Finding the pressure that gives Al4SbAsP2 (Pmm2) a chosen mean nearest-neighbour distance

We seek the pressure at which Al4SbAsP2 (Pmm2) has a mean nearest-neighbour distance of 2.3517 Å, to within 0.0030 Å, and determine it with LDA+SOC calculations in VASP 6.6.1. Only a discrete set of settings can be examined here, namely 0, 2, 4 and 8 GPa.

We begin at 0 GPa and obtain 2.4208 Å. The value so far is too high. Since pressure usually brings the atoms closer together, the next setting lies on the side that corrects this, and it is 4 GPa. It gives 2.3825 Å. Drawing a straight line through the last two results, we expect the target at about 7.2 GPa. The closest setting we can use is 8 GPa. It gives 2.3508 Å. With this result inside the tolerance, the search is complete. It took three runs.